I ask which of 10 crystals of two elements has a longitudinal speed of sound of 5.313 km/s, within 0.200 km/s, and calculate the longitudinal speed of sound for one candidate at a time with PET-OMAD-S in UPET.

For each candidate, the table gives its mean nearest-neighbour distance from earlier calculations.

```
candidate   structure  mean nearest-neighbour distance (Å)
RuC2             Pmmn                                1.682
CuPt           P4/mmm                                2.630
GaBi         wurtzite                                2.737
PtRe             Pmma                                2.677
ZrNi             Cmcm                                2.617
Al5Cu6           C2/c                                2.443
NbRh3      Cu3Au type                                2.718
AlIr        CsCl type                                2.589
B6Sb             R-3m                                1.808
SrMg2        P6_3/mmc                                3.344
```

In earlier results for crystals of two elements, crystals with a larger mean nearest-neighbour distance mostly had a lower longitudinal speed of sound. I rely on this when picking the next candidate.

Beginning with SrMg2, I get 4.081 km/s. Since the result lies below the target, I choose a candidate with a smaller mean nearest-neighbour distance. It is GaBi (2.737 Å), and the result is 2.899 km/s. Contrary to the rule of thumb, GaBi lands further from the target. The mean nearest-neighbour distance evidently does not decide everything, and the search goes on. To bring the value up I take B6Sb, whose mean nearest-neighbour distance of 1.808 Å is smaller. It yields 8.622 km/s. The linear estimate through the last two points is a mean nearest-neighbour distance of 2.345 Å. The nearest candidate still open is Al5Cu6, with 2.443 Å. The result is 5.219 km/s. This crystal meets the target of 5.313 km/s, so the search ends here.